The question addressed here is at which strain along [110] under uniaxial stress the minimum direct gap of GeO2 (rutile) comes to 2.578 eV, allowing a deviation of 0.010 eV. Calculations with r2SCAN, run in the unnamed code, are used to answer it. Calculations in this data set can be run only at -2, -1, 0, +1 and +2 %, and no intermediate settings are available.

At 0 %, the starting point, the calculation yields 2.514 eV.

The result is too low, but one run cannot show which way the setting should change, so the next calculation is done at +2 %. It gives 2.401 eV.

From a straight line through the previous two points, the target should lie at about -1.1 %. The run at -1 %, the closest setting available, returns 2.576 eV.

This is within the tolerance of the target, so the search ended here after three runs.